### A worked example: biaxial strain in the (0001) plane and the in-plane stress of PtRh (R-3m)

The task is to find the biaxial strain in the (0001) plane at which PtRh (R-3m) has an in-plane stress of 3.4 GPa. A result within 0.7 GPa counts. We use r2SCAN in the unnamed plane-wave code. Keep in mind that we cannot pick any setting we like. Runs exist for -1.6, -0.8, +0.8 and +1.6 % and nothing else.

Our starting point is -0.8 %. There the value is -3.7 GPa. So far the value is too low. Since more stretching needs more tensile stress, the search moves to +1.6 %. That run gives 6.8 GPa. A linear estimate from the last two runs puts the target near +0.82 %. We take the closest setting we have, +0.8 %. The result is 3.5 GPa. That is within the tolerance, so the search ends.

Below, each run appears once, in the order in which it was made.

```
strain (%),in-plane stress (GPa)
-0.8,-3.7
1.6,6.8
0.8,3.5
```